Calculations with MACE-MPA-0+D3(BJ) in MACE search 12 crystals that contain tin for a formation energy of -2.3768 eV/atom, within 0.1000 eV/atom. One candidate is calculated at a time.

The table lists the candidates with their volume per atom. The values come from earlier calculations.

| candidate | structure | volume per atom (Å³) |
|---|---|---|
| ZnSnP2 | I-42d | 22.6 |
| ZrSn2S6 | C2/m | 22.2 |
| Sr3SnO | Pm-3m | 26.5 |
| Hg2GeSnAs4 | I-4 | 27.0 |
| Si2SnPbO8 | Imm2 | 10.6 |
| HfSnO4 | P-4m2 | 11.3 |
| Hf3SnO8 | I-42m | 11.2 |
| KYSn2O6 | I-42m | 13.0 |
| ZnSnO3 | R-3 | 11.7 |
| SnSiO4 | Ima2 | 23.7 |
| SnS2 | P6_3mc | 22.2 |
| Sn4S7O | P1 | 20.6 |

Earlier results for crystals that contain tin suggest a rule. A larger volume per atom mostly comes with a higher formation energy. Candidates were chosen with this in mind. First, Sr3SnO is tried. It gives a formation energy of -1.6687 eV/atom. This exceeds the target. ZrSn2S6 is chosen next, since its volume per atom of 22.2 Å³ is smaller. The result is -0.8833 eV/atom. Contrary to the rule of thumb, ZrSn2S6 gives a result further from the target. The volume per atom does not account for everything. The search continues. To bring the result down, I turned to KYSn2O6, which has a smaller volume per atom of 13.0 Å³. Its result is -2.3101 eV/atom. This crystal is the one sought. The search needed three runs in total.